# Control of the volume per atom of MgGa2O4 (spinel) by the pressure

The volume per atom of MgGa2O4 (spinel) should reach 10.74 Å³, within 0.02 Å³. The pressure needed for this is found from PBE calculations in CP2K. Calculations are available only at the following settings: 0, 1.5, 3 and 6 GPa.

Starting at 0 GPa, the value comes out as 10.95 Å³.

It is known that pressure lowers the volume per atom. As the value is too high, the search moves to 3 GPa and obtains 10.75 Å³.

The value falls inside the tolerance around the target, 10.74 Å³, and the search ends.